# Tuning the volume per atom of HfSnSe4 (P-3m1) through the pressure

Sought is the pressure at which HfSnSe4 (P-3m1) has a volume per atom of 22.97 Å³ (within 0.20 Å³). Calculations with rev-vdW-DF2 in CP2K are used for this. Only the settings 0, 1.5, 3 and 6 GPa can be used for the runs.

A first run at 3 GPa gives 24.35 Å³. It is known that pressure lowers the volume per atom. With the current value too high, the search was therefore moved to 6 GPa, which gave 23.10 Å³. The result lies close enough to the target, and no further runs are needed. In total, two runs were made.